**Finding the biaxial strain in the (0001) plane that gives Si7Sn9 (P3m1) a chosen volume per atom**

The question here is which biaxial strain in the (0001) plane sets the volume per atom of Si7Sn9 (P3m1) to 27.4 Å³, within 0.1 Å³, and we answer it with PBEsol calculations in VASP. Only the settings -1.5, -0.75, 0, +0.75 and +1.5 % are open to calculation.

The first run, at 0 %, gives 27.7 Å³. So far the result is too high, and stretching a crystal usually gives it more volume. The search therefore continues with -0.75 % and obtains 27.4 Å³. The value falls within the tolerance, and the search concludes here.